## Looking through crystals with the half-Heusler structure that contain oxygen for a crystal with a given minimum direct gap

Using VASP with r2SCAN, we go through 10 crystals with the half-Heusler structure that contain oxygen, one at a time, to find a minimum direct gap of 2.627 eV within 0.080 eV. The table below gives the known mean atomic mass of each candidate.

```json
[
  {"candidate": "ZrSO", "mean atomic mass (u)": 46.4},
  {"candidate": "CeSeO", "mean atomic mass (u)": 78.4},
  {"candidate": "CeTeO", "mean atomic mass (u)": 94.6},
  {"candidate": "KNaO", "mean atomic mass (u)": 26.0},
  {"candidate": "KLiO", "mean atomic mass (u)": 20.7},
  {"candidate": "ZrSeO", "mean atomic mass (u)": 62.1},
  {"candidate": "YOF", "mean atomic mass (u)": 41.3},
  {"candidate": "ZrTeO", "mean atomic mass (u)": 78.3},
  {"candidate": "CsRbO", "mean atomic mass (u)": 78.1},
  {"candidate": "CeSO", "mean atomic mass (u)": 62.7}
]
```

In earlier results for crystals with the half-Heusler structure that contain oxygen, mean atomic mass and minimum direct gap mostly move in opposite directions: a higher mean atomic mass tends to mean a smaller minimum direct gap.

1. The first candidate is ZrTeO, with a minimum direct gap of 1.160 eV.
2. Too low. We move to ZrSeO, whose mean atomic mass is lower at 62.1 u, and get 1.647 eV.
3. Linear estimate from the last two results: a mean atomic mass of about 29.5 u. The nearest remaining candidate is KNaO, with 26.0 u, and it gives 2.577 eV.

That lies close enough to 2.627 eV, so this is the crystal the search was meant to find.